### Finding the strain along [111] under uniaxial stress that gives MgInAg2 (Heusler) a target mean nearest-neighbour distance

The goal is the strain along [111] under uniaxial stress that brings the mean nearest-neighbour distance of MgInAg2 (Heusler) to 2.91 Å, within 0.01 Å. We calculate with PBE+D3 in CP2K. A run is possible at -4.5, -3, -1.5 and 0 %, and at no setting in between or beyond.

The first run, at 0 %, gives 2.93 Å. So far the result is too high. Because stretching a crystal usually moves its atoms apart, the next run uses -3 % and obtains 2.84 Å. The runs at -3 % and 0 % enclose the target. A run at -1.5 %, between the two, yields 2.88 Å. Between -1.5 % and 0 % the result passes the target of 2.91 Å, but both values stay outside the tolerance and no further setting is available. The best result is 2.93 Å, at 0 %. A straight line through the two results reaches the target at about -0.6 %.